Target: a density of 9.76 g/cm³ (tolerance 0.01 g/cm³) for IrTe2 (C2/m), to be reached by adjusting the biaxial strain in the (001) plane. Method PW91, code SIESTA 5.4.2. Calculations are limited to -1, 0, +1 and +2 %.

At 0 %, the result is 9.91 g/cm³. Value too high. The correction follows from the fact that stretching a crystal usually lowers its density, so +2 % is run next and gives 9.75 g/cm³. That meets the target of 9.76 g/cm³. Search complete.